For In2AsP (P-4m2), the share of In replaced by Cd giving a lattice parameter a of 4.210 Å within 0.002 Å is located by calculations with PBEsol in GPAW. Calculations are available only at the following settings: 0, 6.25, 12.5 and 25 %.

Starting at 6.25 %, the calculation returns 4.215 Å. The result exceeds the target. To establish the direction, a second run is made at 25 %. It gives 4.177 Å. The runs at 6.25 % and 25 % enclose the target, so the next run is placed at 12.5 %, yielding 4.210 Å. This is within the tolerance, and the search was stopped after three runs.